Among 14 crystals of space group P4/mmm, which one reaches a density of states near the Fermi level of 0.13 states/eV per atom, within 0.03 states/eV per atom? Candidates are calculated one by one with mBEEF in VASP 6.6.1.

From earlier calculations, the mean nearest-neighbour distance of each candidate is already known:

| candidate | mean nearest-neighbour distance (Å) |
|---|---|
| Ta3NbMo4 | 2.7601 |
| Al3NiRu2 | 2.5298 |
| BaSrTa2O6 | 2.1886 |
| Al3NiRh2 | 2.5257 |
| Ti3NbMo4 | 2.7294 |
| LuGa5Co | 2.5713 |
| TiNbN2 | 2.1494 |
| ZrGa5Co | 2.5470 |
| Hf3TiN4 | 2.1779 |
| Ca2TaFeO6 | 2.0773 |
| TaFePb2O6 | 2.1190 |
| BaTa2PbO6 | 2.2018 |
| AlRu3Mo2 | 2.6134 |
| NbAu3 | 2.8588 |

Going by earlier results for crystals of space group P4/mmm, those with a larger mean nearest-neighbour distance mostly have a higher density of states near the Fermi level. This guides which one to try. The first candidate is Al3NiRu2, and its density of states near the Fermi level comes out as 0.49 states/eV per atom. With the last result too high, BaTa2PbO6 follows (mean nearest-neighbour distance 2.2018 Å, which is smaller), and it gives 0.33 states/eV per atom. To bring the value down, Ca2TaFeO6 is next, as its mean nearest-neighbour distance is smaller (2.0773 Å). The result is 0.13 states/eV per atom. With that, the search is over, since this crystal meets the target within tolerance.